The question here is at which biaxial strain in the (010) plane the mean nearest-neighbour distance of W2MoSi6 (C2/m) reaches 2.593 Å, within 0.002 Å. Calculations with PBEsol in VASP 6.6.1 are used to answer it. Calculations are available only at the following settings: -1, -0.5, 0, +0.5 and +1 %.

We begin at -0.5 % and obtain 2.583 Å.

The value so far is too low. Since stretching a crystal usually moves its atoms apart, the next setting to try is 0 %, which gives 2.592 Å. That is close enough to the target of 2.593 Å, and the search stops.